**Screening platinum-doped crystals for a chosen change in volume per atom**

Out of 12 platinum-doped crystals, which one has a change in volume per atom of 2.040 % within 0.090 %? Candidates are calculated one at a time with PBE in Quantum ESPRESSO 7.5 to answer this. From earlier calculations, the distance to the site's neighbours of each candidate is already known:

| candidate | crystal structure | defect | mean distance to neighbours (Å) |
|---|---|---|---|
| VCrO3 | R32 | Pt-doped, cell of 40 atoms | 2.157 |
| CuAu7 | Fm-3m | Pt-doped, cell of 32 atoms | 2.934 |
| Co2Ni3Si10 | Immm | Pt-doped, cell of 30 atoms | 2.477 |
| HfNi5 | F-43m | Pt-doped, cell of 24 atoms | 2.457 |
| In2Au | antifluorite | Pt-doped, cell of 24 atoms | 2.813 |
| NiRuSi4 | Cmmm | Pt-doped, +3% biaxial strain in the (110) plane, cell of 24 atoms | 2.525 |
| TaCo2 | cubic Laves | Pt-doped, cell of 24 atoms | 2.475 |
| Ti3Ir | Pm-3n | Pt-doped, cell of 32 atoms | 2.822 |
| AlFeNiRu | F-43m | Pt-doped, cell of 32 atoms | 2.573 |
| Ni | fcc | Pt-doped, cell of 27 atoms | 2.541 |
| CoNi3Si4 | R3 | Pt-doped, cell of 32 atoms | 2.524 |
| Ti2Al3Ru3 | P-4m2 | Pt-doped, cell of 32 atoms | 2.808 |

Since earlier results for platinum-doped crystals show that a larger distance to the site's neighbours mostly comes with a smaller change in volume per atom, that relation is used to decide which candidate to try. For the first candidate, Pt-doped CoNi3Si4, the calculated change in volume per atom is 2.411 %. The result is too high, so a crystal whose distance to the site's neighbours is larger comes next. That is Pt-doped Ni (2.541 Å), which gives 2.092 %. This crystal fits the requirement, so no further candidates need to be checked.